**Finding the strain along [11-20] under uniaxial stress that gives AlCuS2 (P6_3/mmc) a target volume per atom**

Goal of this workflow: a volume per atom of 18.53 Å³ (within 0.02 Å³) for AlCuS2 (P6_3/mmc), reached by adjusting the strain along [11-20] under uniaxial stress. Each run is an r2SCAN+D3(BJ)-ATM calculation in the unnamed code. Only the following settings are available for runs: -1.2, 0, +1.2 and +2.4 %.

The first run, at 0 %, gives 18.27 Å³. We know that stretching a crystal usually gives it more volume. With the current value too low, the workflow steps to +1.2 % and obtains 18.41 Å³. The last two results, joined by a straight line, point to about +2.2 %. Running at the nearest available setting, +2.4 %, gives 18.54 Å³. That is close enough to 18.53 Å³, and the search ends after three runs.